Which strain along [110] under uniaxial stress brings the volume per atom of Ba2ZnWO6 (Fm-3m) to 13.47 Å³, give or take 0.01 Å³? The answer comes from WC calculations in SIESTA. The data set covers -2.4, -1.2, 0, +1.2 and +2.4 % and no intermediate settings.

At 0 %, the starting run gives 13.32 Å³. The value so far is too low. Since stretching a crystal usually gives it more volume, the next run uses +2.4 %, which gives 13.47 Å³. Since this lies within the tolerance of the target, no further runs are needed.